### Searching crystals that contain gallium for a wanted minimum direct gap

Which of 12 crystals that contain gallium has a minimum direct gap of 2.48 eV, within 0.20 eV? The minimum direct gap was calculated with LAK in VASP 6.6.1, one candidate at a time.

Previous calculations already provide the mean nearest-neighbour distance for all candidates. They are collected in the table.

| candidate | structure | mean nearest-neighbour distance (Å) |
|---|---|---|
| GaAlSb2 | P-4m2 | 2.7112 |
| GaN | NiAs type | 2.1403 |
| GaAlP2 | P-4m2 | 2.3813 |
| GaAlN2 | P-4m2 | 1.9175 |
| GaAl3N4 | P-43m | 1.9071 |
| Al2GaB3N6 | P3m1 | 1.6668 |
| GaIn3As3P | Pmm2 | 2.5921 |
| Ga4SbP3 | P6_3mc | 2.4337 |
| GaAlAs2 | P-4m2 | 2.4852 |
| Al2GaInO6 | R3 | 1.9298 |
| Al2GaN3 | P3m1 | 1.9033 |
| AlGaPN | P3m1 | 2.0836 |

Earlier data on crystals that contain gallium point the way here. Those with a larger mean nearest-neighbour distance mostly show a smaller minimum direct gap.

First in line is Al2GaInO6. Its minimum direct gap is 4.26 eV. Too high, so we looked for a larger mean nearest-neighbour distance. The choice is GaAlP2, whose mean nearest-neighbour distance is 2.3813 Å, and the result is 2.45 eV. So this is the crystal we were after, and no further candidates need checking.